Finding a crystal with a chosen volume per atom among crystals of space group P3m1

Here we search among crystals. There are 12 crystals of space group P3m1 to choose from. We want a volume per atom of 23.4 Å³ (within 0.2 Å³). Each calculation uses VASP 6.6.1 with PBE+D3(BJ) and covers one candidate.

The mean atomic mass needs no new calculation. Here are the known values for all candidates.

```
candidate    mean atomic mass (u)
HfTaVS6                     66.97
NbMoSeS3                    60.67
NbMo3Se4S4                  68.74
ZrWTe2Se2                  114.70
ReWSn2S8                    72.00
AlAuSeS                     83.75
AlB2P3                      23.59
HfTa2SeS5                   86.63
Ti2Sn3Se5S5                 67.13
Zr2MoSnS8                   54.47
GeSeS                       61.22
Hf2TeSe3                   120.25
```

We can use a trend seen in crystals of space group P3m1. Those with a higher mean atomic mass mostly have a larger volume per atom.

We start with HfTa2SeS5. The result is 19.9 Å³.

To bring the value up, the next candidate has a higher mean atomic mass: Hf2TeSe3 (120.25 u). The result is 25.3 Å³.

A linear estimate from the last two results points to a mean atomic mass near 108.42 u. The closest remaining candidate is ZrWTe2Se2, with 114.70 u. Its result is 23.5 Å³.

That is our crystal. In total we made three runs.